Dependence of the volume per atom of RuO2 (rutile) on biaxial strain in the (001) plane

The question is at which biaxial strain in the (001) plane the volume per atom of RuO2 (rutile) comes to 10.20 Å³ to within 0.02 Å³. It is answered by calculations with r2SCAN in the unnamed code. No setting other than -2.25, -1.5, -0.75 and 0 % can be used in the runs.

First setting: -2.25 %. Result: 10.09 Å³. At this stage the result is too low, and stretching a crystal usually gives it more volume. Setting -0.75 % is therefore run next. It gives 10.29 Å³. On a linear estimate the target lies at about -1.43 %. Of the settings available, -1.5 % is nearest. It gives 10.19 Å³. At -1.5 %, with 10.19 Å³, the target is met. The search took three runs.